# Finding the right share of S replaced by Se for a chosen band gap in Li2GeS3 (Cc)

We want the share of S replaced by Se at which Li2GeS3 (Cc) has a band gap of 2.40 eV, to within 0.04 eV, and we find it with PBE calculations in the unnamed code. Runs are possible at 0, 33.3, 66.7, 83.3 and 100 %, and at no other settings.

At 83.3 %, the first calculation comes out at 1.64 eV. It is too low so far, but one run alone cannot tell us which way to move. A second run at 100 % gives 1.58 eV. Since the value drifted further from the target, we switch to the other side, at 66.7 %, and get 1.69 eV.

The result moved toward the target without reaching it. A run further on, at 33.3 %, gives 1.91 eV. The step was in the right direction but too short, so we go on to 0 % and get 2.39 eV. This is close enough to the target of 2.40 eV, and the search stops.